Candidates: 13 films with (11-20) faces. Target ionisation energy 4.7 eV ± 0.1 eV. One calculation per candidate, PBEsol, GPAW. From earlier calculations, band gap is already available for each candidate:

| candidate | crystal structure | film | band gap (eV) |
|---|---|---|---|
| CuH(11-20) | wurtzite | 4.2 Å | 0.816 |
| In2SbP(11-20) | R3m | 8.8 Å | 0.918 |
| CdS(11-20) | – | 8 Å, S at the surface | 1.851 |
| BN(11-20) | wurtzite | 7.6 Å | 3.928 |
| LiInTe2(11-20) | P3m1 | 9.0 Å | 1.087 |
| MgO(11-20) | wurtzite | 9.9 Å | 3.146 |
| AlAs(11-20) | wurtzite | 16.0 Å | 1.441 |
| AlGa2As3(11-20) | P3m1 | 8.0 Å | 0.974 |
| SrCaO2(11-20) | P-6m2 | 8.5 Å | 1.083 |
| Ga2CS(11-20) | R3m | 7.0 Å | 1.099 |
| Zn2BeS3(11-20) | P3m1 | 3.7 Å | 3.374 |
| ZnCdSeS(11-20) | R3m | 10.0 Å | 1.560 |
| HfSiC2(11-20) | R3m | 8.2 Å | 0.728 |

Earlier results for films with (11-20) faces show that a larger band gap mostly goes with a higher ionisation energy. This guides the choice of candidates here.

AlGa2As3(11-20) first. Result 5.1 eV.

Above target. The next candidate, HfSiC2(11-20), has a smaller band gap of 0.728 eV and returns 3.8 eV.

From the last two results, linearly, target at band gap ≈ 0.898 eV. In2SbP(11-20) comes closest with 0.918 eV and gives 4.9 eV.

Too high, so the search moves to a smaller band gap. CuH(11-20), with 0.816 eV, gives 4.7 eV.

This crystal fits. No further candidates checked.